# Searching crystals of space group Pm-3m for a target mean nearest-neighbour distance

Goal: find among 13 crystals of space group Pm-3m one with a mean nearest-neighbour distance of 2.9962 Å within 0.0400 Å. Candidates are calculated one after another using PBEsol in VASP 6.6.1. Each candidate's mean atomic mass is known in advance:

| candidate | mean atomic mass (u) |
|---|---|
| LaY3S4 | 66.73 |
| CdNi3O4 | 44.06 |
| NiRu3Si8 | 48.88 |
| Y3MgN | 61.01 |
| Ba3SrCl8 | 65.27 |
| Ba3PbSe4 | 116.88 |
| Yb3SnO | 130.77 |
| Sr3MgSe4 | 75.38 |
| Pb4Te3S | 155.46 |
| Mn3PdN | 57.05 |
| Sr3PbF8 | 51.84 |
| La3YAs4 | 100.67 |
| Nb4C3N | 52.71 |

The search relies on earlier results for crystals of space group Pm-3m. In these, the mean nearest-neighbour distance is mostly larger where the mean atomic mass is higher.

Candidate 1 is Sr3PbF8. The calculated mean nearest-neighbour distance is 2.5049 Å. The value is too low, so the search moves to a higher mean atomic mass. Sr3MgSe4 has 75.38 u, and its result is 3.0335 Å. This is the crystal that was looked for. The search ends here.